This study searches for the biaxial strain in the (0001) plane that brings the in-plane stress of MoTeSe (P6_3mc) to 2.1 GPa, to within 0.3 GPa, using LDA calculations in CP2K. Only the settings -1.6, -0.8, +0.8 and +1.6 % were available for the runs.

The search begins at +0.8 %, with a result of 1.5 GPa. At this point the result is too low. It is known that more stretching needs more tensile stress. This points the search toward +1.6 %, where the value is 3.0 GPa. Both neighbouring settings, +0.8 % and +1.6 %, miss the tolerance, although the target of 2.1 GPa lies between their results. The search therefore reports +0.8 % as the closest, with 1.5 GPa. Interpolating linearly between the two results gives an estimate of about +1.12 %.